At what biaxial strain in the (100) plane does the strain normal to the plane of Hf2TiNbO8 (Pmmm) reach 2.24 %, within 0.20 %? This is determined by calculations with SevenNet-0 in SevenNet 0.13.0. Runs can be carried out at the following settings only: -2.4, -1.2, +1.2 and +2.4 %.

A first run is made at +2.4 %. It gives -2.01 %. As a crystal that is stretched in a plane usually gets thinner across it, and the present result is too low, the setting +1.2 % lies on the appropriate side. Its run gives -1.05 %. From a straight line through the last two points, about -2.9 % is expected to meet the target. The nearest setting is -2.4 %, and it gives 2.21 %. Since this is within the tolerance, the search is closed, having taken three runs in total.